The task: find the shear strain between [010] and [100] that gives NiPt5SiGe3 (Amm2) a mean nearest-neighbour distance of 2.480 Å, within 0.001 Å. We calculate with MACE-MPA-0 in MACE. Our data set gives results at 0, +0.75, +1.5 and +2.25 % only.

The first run, at +0.75 %, gives 2.477 Å. This is below the target. We do not yet know the direction, so a second run at 0 % follows. It yields 2.481 Å. This is close enough. We end the search here. Interpolation between the runs puts exactly 2.480 Å at about +0.187 %.